### Locating a crystal of a given minimum direct gap among crystals of two elements

Among 10 crystals of two elements, we look for a minimum direct gap of 1.8 eV, within 0.1 eV, and run LDA in FLEUR on one candidate at a time. Before these calculations, we relax the crystal structures with r2SCAN+D3(BJ). For every candidate, we know the mean atomic mass in advance, as the table shows.

```json
[
  {"candidate": "HfS2 (P6_3mc)", "mean atomic mass (u)": 81},
  {"candidate": "SF6 (Im-3m)", "mean atomic mass (u)": 21},
  {"candidate": "CuI (P4/nmm)", "mean atomic mass (u)": 95},
  {"candidate": "NiO2 (CdI2 type)", "mean atomic mass (u)": 30},
  {"candidate": "CuI (P3m1)", "mean atomic mass (u)": 95},
  {"candidate": "HgO (P3_221)", "mean atomic mass (u)": 108},
  {"candidate": "BTe (R-3m)", "mean atomic mass (u)": 69},
  {"candidate": "AlSe (R3m)", "mean atomic mass (u)": 53},
  {"candidate": "HgTe (P3_221)", "mean atomic mass (u)": 164},
  {"candidate": "GaSe (P-6m2)", "mean atomic mass (u)": 74}
]
```

The search draws on earlier results for crystals of two elements, in which the minimum direct gap is mostly smaller where the mean atomic mass is higher.

1. The search starts with HgO and yields 1.3 eV.
2. The value falls short, so we move to CuI (P4/nmm), with a lower mean atomic mass of 95 u. It returns 1.4 eV.
3. A linear estimate from the last two results suggests a mean atomic mass of about 43 u. Among those left, AlSe is closest with 53 u. Its result is 1.8 eV.

That matches the target of 1.8 eV, and the search stops after three runs.